Calculations with PBEsol in the unnamed plane-wave code determine the biaxial strain in the (001) plane that brings the volume per atom of Ti3Al2Ni3 (Pm) to 13.39 Å³ within 0.02 Å³. The available settings are limited to -1, 0, +1 and +2 %.

Run 1 at 0 %: 13.28 Å³.

Current value: too low. Because stretching a crystal usually gives it more volume, the search moves to +1 % and obtains 13.40 Å³.

That matches 13.39 Å³ within tolerance, and the search stops here, after two runs.

Interpolation between runs puts exactly 13.39 Å³ at about +0.92 %.